In this exercise I search 12 crystals of three elements for a minimum direct gap of 2.876 eV, within 0.080 eV, calculating one candidate at a time with MS2 in GPAW 26.7.0.

For each candidate I already have the mean atomic mass, shown in the table below.

| candidate | structure | mean atomic mass (u) |
|---|---|---|
| CaTiO3 | cubic perovskite | 27.2 |
| ZrNiSn | half-Heusler | 89.5 |
| Mg3Te2Se | P3m1 | 67.8 |
| MgSO4 | I-4 | 20.1 |
| NaLi2As | Heusler | 27.9 |
| ScNiSb | half-Heusler | 75.1 |
| CsK2Sb | Heusler | 83.2 |
| NaBeAs | P6_3/mmc | 35.6 |
| Cd2TeSe | R3m | 107.8 |
| KLaSe2 | R-3m | 84.0 |
| AlBAs2 | P-4m2 | 46.9 |
| AlIn3P4 | P-43m | 61.9 |

In earlier results for crystals of three elements, the mean atomic mass and the minimum direct gap mostly move in opposite directions: a higher mean atomic mass usually means a smaller minimum direct gap. I let this guide the search.

I start with NaLi2As. The calculation gives 2.324 eV.

I need a higher value, so I go to a crystal with a lower mean atomic mass. For MgSO4, with 20.1 u, I get 6.141 eV.

From a linear estimate through the last two results, I expect the target near a mean atomic mass of 26.8 u. The closest remaining candidate is CaTiO3, at 27.2 u. It yields 2.808 eV.

With this result I have found the crystal I was looking for.